**Tuning the density of TaNbAsP (Cm) by strain along [010] under uniaxial stress**

Aim: the strain along [010] under uniaxial stress that brings the density of TaNbAsP (Cm) to 9.35 g/cm³, within 0.01 g/cm³. Method: SevenNet-l3i5 in SevenNet 0.13.0. I can run the calculations only at the following settings: -2.4, -1.2, 0, +1.2 and +2.4 %.

My first calculation is at 0 %, with a result of 9.29 g/cm³. So far the value is too low. It is known that stretching a crystal usually lowers its density. I therefore choose −1.2 % as the next setting and obtain 9.32 g/cm³. From a straight line through the last two results, I expect the target near −2.4 %. At −2.4 %, the nearest setting I can use, the result is 9.35 g/cm³. With this the target is met, and I close the search after three runs.

The table below lists all runs described above, in the order in which I made them.

```
strain (%),density (g/cm³)
0,9.29
-1.2,9.32
-2.4,9.35
```